PBEsol calculations in VASP are used to find the biaxial strain in the (0001) plane that gives Si3N4 (P31c) a mean nearest-neighbour distance of 1.721 Å. A result within 0.001 Å counts as a match. No setting other than -2.4, -1.6, -0.8 and 0 % is open for a run.

First run: 1.732 Å at 0 %. The last result was too high. The choice of the next setting follows from the fact that stretching a crystal usually moves its atoms apart. That setting is −1.6 %. It yields 1.721 Å. The search ends here, after two runs. The result is within the tolerance.